## Pressure as a control parameter for the lattice parameter b of Tl6SiGeF14 (Cmmm)

The question addressed here is the pressure needed for the lattice parameter b of Tl6SiGeF14 (Cmmm) to reach 11.18 Å within 0.02 Å. It is answered by r2SCAN calculations run in VASP 6.6.1. Calculations are available only at 0, 1.5, 3, 4.5 and 6 GPa.

The initial run is made at 4.5 GPa and gives 10.78 Å.

So far the value is too low. It is known that pressure usually shortens the lattice parameters. The next run accordingly used 3 GPa and obtained 10.89 Å.

A straight line through the previous two results crosses the target at about −1.0 GPa. Taking the nearest available setting, 0 GPa, yields 11.17 Å.

The value falls within the tolerance, which ends the search after three runs.